# Effect of share of Sb replaced by As on the bulk modulus of AlGa5Sb6 (C222), with a target value in view

The aim is to find the share of Sb replaced by As at which AlGa5Sb6 (C222) has a bulk modulus of 55.74 GPa, to within 0.80 GPa. I use MACE-MPA-0+D3(BJ) in MACE 0.3.16. I can run calculations only at the following settings: 0, 33.3, 66.7, 83.3 and 100 %.

I start at 66.7 % and obtain 63.95 GPa. Too high so far. I probe 83.3 % to see which way the value moves, and obtain 69.21 GPa. Fitting a straight line to the last two runs, I expect the target near 41 %. The run at 33.3 %, the nearest option, gives 57.46 GPa. The value moved the right way but stopped short, so I try 0 %, further along. It gives 55.58 GPa. 0 % gives 55.58 GPa, which is close enough to 55.74 GPa. That completes the search in four runs.